Target: a volume per atom of 11.091 Å³ for Li4TeSeO8 (Amm2), give or take 0.040 Å³. The setting to find is the biaxial strain in the (001) plane. Calculations are done with PBEsol in VASP 6.6.1. The available settings are -3, -1.5, 0, +1.5 and +3 %. There are no runs at any other setting.

Starting point: 0 %, which gives 11.437 Å³.

Current value: too high. The physics says that stretching a crystal usually gives it more volume, so the next setting is −3 %, and it yields 11.087 Å³. That is within the tolerance, so the search stops here.